The task: find which of 9 lead-doped crystals that contain selenium reaches a change in volume per atom of 3.9 %, within 0.1 %, calculating one candidate at a time with rVV10 in the unnamed code.

The distance to the site's neighbours of the candidates, taken from earlier calculations, is listed below.

```
candidate,crystal structure,defect,mean distance to neighbours (Å)
SnSe2,CdI2 type,"Pb-doped, cell of 27 atoms",2.92
TiSe2,CdI2 type,"Pb-doped, cell of 27 atoms",2.86
Bi4Se3S3,Pm,"Pb-doped, cell of 40 atoms",3.09
HfIn2Se3,P2_1/m,"Pb-doped, cell of 24 atoms",3.26
GaIn3Se3S,P3m1,"Pb-doped, cell of 32 atoms",2.89
Bi3SbTe5Se,Cm,"Pb-doped, cell of 40 atoms",3.23
GaTlSeS,P-6m2,"Pb-doped, cell of 32 atoms",3.02
Sb4Te3Se3,C2/m,"Pb-doped, cell of 30 atoms",3.18
Sb2TeSe2,R3m,"Pb-doped, cell of 35 atoms",3.09
```

For lead-doped crystals that contain selenium, earlier results link a larger distance to the site's neighbours to lower values of change in volume per atom in most cases, which guides the choice of candidate. For Pb-doped Sb4Te3Se3, the first candidate, the change in volume per atom is 0.3 %. Too low. Moving to a smaller distance to the site's neighbours, the next candidate is Pb-doped TiSe2 (2.86 Å), which yields 3.9 %. This is the crystal that was looked for, and the search ends.